## Strain along [001] under uniaxial stress as a means of setting the uniaxial stress of MgZnW2O8 (P2)

We seek the strain along [001] under uniaxial stress at which the uniaxial stress of MgZnW2O8 (P2) equals 1.002 GPa to within 0.200 GPa. The calculations use PBEsol as implemented in VASP. Runs are limited to -1, -0.5, +0.5 and +1 %, and no intermediate settings are available.

The first run, at -0.5 %, gives -1.057 GPa.

So far the value is too low. It is known that more stretching needs more tensile stress. The search therefore moves to +1 %, which gives 2.095 GPa.

From the last two runs, a linear estimate puts the target at roughly +0.48 %. The run at +0.5 %, the nearest available setting, gives 1.051 GPa.

With this, the target of 1.002 GPa is met within the tolerance, and the search stops here.

All runs mentioned in this section appear in the table that follows, arranged in the order of their execution.

```
strain (%)  uniaxial stress (GPa)
-0.5                       -1.057
1                           2.095
0.5                         1.051
```